# Volume per atom of Al4SbAs3 (Amm2) as a function of share of As replaced by P

The search determines the share of As replaced by P at which the volume per atom of Al4SbAs3 (Amm2) reaches 22.4 Å³ to within 0.1 Å³, using PBEsol calculations in GPAW 26.7.0. The runs are restricted to 0, 33.3, 66.7 and 100 %.

Run one, at 0 %, gives 24.4 Å³. A value above the target at the outermost setting leaves settings on one side only. The next, 33.3 %, yields 23.8 Å³. A further step, to 66.7 %, yields 23.1 Å³. The last step went the right way but not far enough, so 100 % is next, giving 22.5 Å³. The target of 22.4 Å³ is thus met within the tolerance.

The runs described above are listed below in the order performed.

```
share replaced (%)  volume per atom (Å³)
0                                   24.4
33.3                                23.8
66.7                                23.1
100                                 22.5
```